## Search among crystals that contain tin for a given band gap

Which of 13 crystals that contain tin has a band gap of 0.84 eV, within 0.08 eV? The band gap is calculated with HSE06 in VASP, one candidate at a time. Structures were relaxed beforehand with rev-vdW-DF2. The mean atomic mass of each candidate is already known:

\begin{tabular}{lrr}
\hline
candidate & structure & mean atomic mass (u) \\
\hline
Ti2Sn3Se5S5 & P3m1 & 67 \\
GeSn2Se3S3 & P3m1 & 71 \\
NbSn2SbO6 & Amm2 & 55 \\
TaSn2SbO6 & Amm2 & 64 \\
Ge3SnSe3S & Pm & 76 \\
SnS & P4/nmm & 75 \\
SnPbTeS & R3m & 121 \\
MoSnSe4 & P2/m & 88 \\
GeSnS2 & Cmc2\_1 & 64 \\
VSn2SbO6 & Amm2 & 51 \\
TiSn3SeS7 & P3m1 & 59 \\
HgSnTeS & Amm2 & 120 \\
SnPbTeS & Amm2 & 121 \\
\hline
\end{tabular}

Earlier results show a pattern for crystals that contain tin. Those with a higher mean atomic mass mostly have a smaller band gap, which guides the next pick. First: SnS, with a band gap of 0.63 eV. Below the target. A lower mean atomic mass is tried with Ti2Sn3Se5S5 (67 u), which gives 0.74 eV. The last two results, on a straight line, call for a mean atomic mass near 60 u. TiSn3SeS7 comes closest with 59 u and gives 0.90 eV. With this result the search is complete: this crystal meets 0.84 eV.